### Finding the share of W replaced by Ta that gives TiW7 (Cmmm) a chosen lattice parameter a

The task is to find the share of W replaced by Ta at which TiW7 (Cmmm) has a lattice parameter a of 3.1523 Å. A result within 0.0006 Å counts. We use PBEsol in the unnamed code. Runs are possible at 0, 3.57, 7.14 and 14.29 %, and at no other setting.

We start at 0 %. The result is 3.1504 Å.

We started at the extreme setting. The value was too low. So we can only move in one direction, and 3.57 % comes next. It gives 3.1536 Å. Neither 0 % nor 3.57 % works. They are neighbouring settings, and the target of 3.1523 Å lies between their results, but outside the tolerance of each. The best we can offer is 3.57 %, with 3.1536 Å. A straight line between the two points crosses the target at about 2.1 %.